Among 10 crystals that contain aluminium, we want one whose formation energy comes to -0.95 eV/atom, within 0.04 eV/atom. The calculations use PBEsol in VASP 6.6.1, one candidate at a time.

Earlier calculations give us the mean nearest-neighbour distance of every candidate, listed here:

```
candidate,structure,mean nearest-neighbour distance (Å)
Ti3Al2W3,R32,2.553
Al2Ga5InSb8,Cm,2.660
InAlSb2,F-43m,2.715
Al3GaSb4,R3m,2.662
Nb2AlCN2,I4mm,2.098
Sc3Al2BN6,Amm2,1.851
AlB4P5,Cm,2.003
Ti6AlNi,Pm-3,2.496
AlIn2Sb2N,P3m1,2.376
Ti2Al3IrRu4,P4mm,2.587
```

For crystals that contain aluminium, a larger mean nearest-neighbour distance mostly goes with a higher formation energy, as earlier results show. That helps us decide which candidate to try.

We begin with Al2Ga5InSb8, and the result is -0.09 eV/atom. The value is above the target. We move to a smaller mean nearest-neighbour distance and pick Nb2AlCN2, with 2.098 Å, which gives -0.97 eV/atom. This crystal meets the target of -0.95 eV/atom, so no more candidates need to be checked. In total the search took two runs.